The goal here is to find the biaxial strain in the (0001) plane at which LuGa2InO6 (R3) has a minimum direct gap of 2.79 eV, within 0.02 eV. We answer this with revPBE+D3(BJ), using GPAW 26.7.0. For the structure relaxation, PBEsol was used, which is not the method behind the values shown here. You may choose only among -1.6, -0.8, 0, +0.8 and +1.6 %, since no other settings can be run.

As a starting point, we take 0 %. The result is 2.67 eV. That is too low. To find out which way to move, a second run at +1.6 % is needed. It gives 2.42 eV. A linear estimate from the last two runs puts the target near -0.77 %. The nearest setting we can use is -0.8 %. It gives 2.73 eV. Following a straight line through the last two points, the target should lie near -1.26 %. So the next run is at -1.6 %, the closest setting, and gives 2.78 eV. This meets the tolerance, and the search finishes.